# A crystal with a set maximum zone-centre phonon frequency without LO shift among crystals of four elements

The aim is to find, among 11 crystals of four elements, one with a maximum zone-centre phonon frequency without LO shift of 529 cm⁻¹, within 20 cm⁻¹. Candidates are calculated one by one with r2SCAN in VASP. The candidates and their known mean atomic masses:

| candidate | structure | mean atomic mass (u) |
|---|---|---|
| AlBSbN | R3m | 43 |
| InBAsP | Pmn2_1 | 58 |
| GaIn3As2P2 | Pmm2 | 78 |
| CaHgSO | P6_3mc | 72 |
| Al3Ga2InP6 | Pm | 43 |
| CdHgSeS | R3m | 106 |
| Al2GaB2As5 | Imm2 | 52 |
| MgPb2Se2S | P-3m1 | 105 |
| CaLaAlO4 | I4mm | 39 |
| Al2GaSb2As | P3m1 | 74 |
| In4Sb2AsP | P3m1 | 101 |

In earlier results for crystals of four elements, those with a higher mean atomic mass mostly have a lower maximum zone-centre phonon frequency without LO shift. The choice of candidate follows this trend.

The search starts with CaLaAlO4, which gives 729 cm⁻¹.

Since the result lies above the target, InBAsP comes next, with a higher mean atomic mass of 58 u. Its value is 680 cm⁻¹.

Too high, so the search moves to a higher mean atomic mass and takes GaIn3As2P2 (78 u), which yields 332 cm⁻¹.

Linear estimate: a mean atomic mass of about 67 u. Nearest remaining candidate: CaHgSO, at 72 u, giving 525 cm⁻¹.

This is the crystal the search was looking for.